Among 10 crystals that contain palladium, we searched for one with a maximum zone-centre phonon frequency without LO shift of 204 cm⁻¹ to within 6 cm⁻¹. Each candidate was calculated in turn with PET-OMat-S as implemented in UPET. Earlier calculations provide the mean nearest-neighbour distance for every candidate. These values are given in the following table.

\begin{tabular}{lr}
\hline
candidate & mean nearest-neighbour distance (Å) \\
\hline
ZrPdRuSi2 (I-4m2) & 2.495 \\
MnFeNi4Pd2 (P4/mmm) & 2.584 \\
FePd (P3m1) & 2.584 \\
Pd2Si (P-62m) & 2.479 \\
InAuPdSb (P3m1) & 2.784 \\
Fe2Ni2Pd5Si (P4/mmm) & 2.607 \\
Fe3CoNiPd (P4mm) & 2.488 \\
Fe2Ni2PdPt3 (Pmm2) & 2.627 \\
Ni5Pd3Si2Ge2 (P3m1) & 2.401 \\
FePd3 (Cu3Au type) & 2.749 \\
\hline
\end{tabular}

Among crystals that contain palladium, a larger mean nearest-neighbour distance mostly goes with a lower maximum zone-centre phonon frequency without LO shift, according to earlier results. We use this to guide the search.

1. The first candidate was Ni5Pd3Si2Ge2, with a maximum zone-centre phonon frequency without LO shift of 349 cm⁻¹.
2. To lower the result, the next candidate needed a larger mean nearest-neighbour distance. MnFeNi4Pd2, with 2.584 Å, gave 257 cm⁻¹.
3. With the result above the target, we turned to Fe2Ni2PdPt3, whose mean nearest-neighbour distance of 2.627 Å is larger. It yielded 237 cm⁻¹.
4. The last result exceeded the target. We therefore moved to a larger mean nearest-neighbour distance and calculated FePd3 (2.749 Å), obtaining 207 cm⁻¹.

It is therefore the crystal that was looked for. The search required four runs.